Calculations with r2SCAN in GPAW were used to find the biaxial strain in the (110) plane at which the strain normal to the plane of CdTe (rock salt) came to -0.74 %, to within 0.10 %. Runs were available for -1.5, -0.75, +0.75 and +1.5 %, and only for these.

Starting at -1.5 %, the calculation returned 1.42 %. -0.75 % was run next and gave 0.71 %. It lay on the side indicated by physics, since a crystal that is stretched in a plane usually gets thinner across it and the value so far had been too high. The straight line through the last two points crossed the target at about +0.78 %. At +0.75 %, the nearest setting, the result was -0.72 %. The result lay within the tolerance of the target, so no further runs were made.